To identify the pressure giving a lattice parameter c of 28.345 Å (tolerance 0.090 Å) for BaNa4N2 (I4_1/amd), we performed PW91 calculations in SIESTA 5.4.2 at several settings. Runs are available at 0, 2, 4 and 6 GPa and at no other settings.

The initial setting of 2 GPa results in 29.331 Å. The current value is too high. As pressure usually shortens the lattice parameters, the appropriate next setting is 4 GPa, and this yields 28.784 Å. A linear estimate based on the last two points places the target near 5.6 GPa. We therefore ran at 6 GPa, the closest setting available, and obtained 28.324 Å. As this falls within the tolerance, the search stops, having taken three runs in total.

The following table gives every run mentioned above, in the sequence in which the runs were carried out.

```json
[
  {"pressure (GPa)": 2, "c (Å)": 29.331},
  {"pressure (GPa)": 4, "c (Å)": 28.784},
  {"pressure (GPa)": 6, "c (Å)": 28.324}
]
```